For ZnIn5 (R32), we look for the biaxial strain in the (0001) plane that brings the volume per atom to 23.941 Å³, within 0.020 Å³. Each run uses PBEsol in VASP 6.6.1. The runs are limited to -0.5, 0, +0.5 and +1 %, and nothing in between.

The first run, at +0.5 %, gives 24.233 Å³. Right now we are too high. Here the physics helps: stretching a crystal usually gives it more volume. That points us to 0 %, which gives 24.088 Å³.

If we draw a straight line through the last two points, it reaches the target near -0.51 %. We run the closest available setting, -0.5 %, and get 23.952 Å³. That is within the tolerance, so we stop here after three runs.